Screening crystals that contain cadmium for a chosen Fermi velocity

Runs with PBEsol in Quantum ESPRESSO are used to find a crystal with a Fermi velocity of 1.1 ×10⁵ m/s, within 0.1 ×10⁵ m/s. There are 8 crystals that contain cadmium to choose from, and they are calculated one at a time. These calculations start from structures relaxed with PBE. The table below lists the known mean atomic mass of each candidate.

```
candidate  structure  mean atomic mass (u)
CdCoO2           R3m                    51
CrCdTe2          R3m                   105
MnCd2Rh      Heusler                    96
CdSb        wurtzite                   117
CdCuO2           R3m                    52
CdHgO2        P4/mmm                    86
CdTe       rock salt                   120
CdSiN2         P-6m2                    42
```

The choice of candidates is guided by earlier results. For crystals that contain cadmium, those with a higher mean atomic mass mostly have a higher Fermi velocity.

1. CdSb is calculated first. It gives 7.1 ×10⁵ m/s.
2. The value is above the target. The next candidate should have a lower mean atomic mass. CdCoO2 has 51 u, and it gives 1.1 ×10⁵ m/s.

This value is close enough to the target. No further crystal is checked.